Which of these 9 crystals of space group R3m has a minimum direct gap of 1.45 eV, within 0.06 eV? I calculate the minimum direct gap one candidate at a time, with rSCAN in VASP. All structures had been relaxed with PBE first.

I already have the mean atomic mass for each candidate. It is listed here:

```
candidate   mean atomic mass (u)
ScAlSb2                    78.86
ScAlP2                     33.47
ScAlAs2                    55.45
Ti2Pt2SiGe                 97.77
Mg5Se2S3                   37.56
SnPb4SeS4                 115.47
ScAlBi2                   122.47
MgPbSeS                    85.63
Mg2Zn3O5                   32.47
```

Previous results for crystals of space group R3m link mean atomic mass and minimum direct gap. Those with a higher mean atomic mass mostly have a smaller minimum direct gap, and I choose on that basis.

I start with ScAlP2. Its minimum direct gap comes out at 2.16 eV.

That is above the target. Next is ScAlAs2, with a higher mean atomic mass of 55.45 u. Result: 2.02 eV.

The result is above the target, so the next pick has a higher mean atomic mass. That is ScAlSb2, with 78.86 u, and it gives 1.50 eV.

This crystal meets the target. Done after three runs.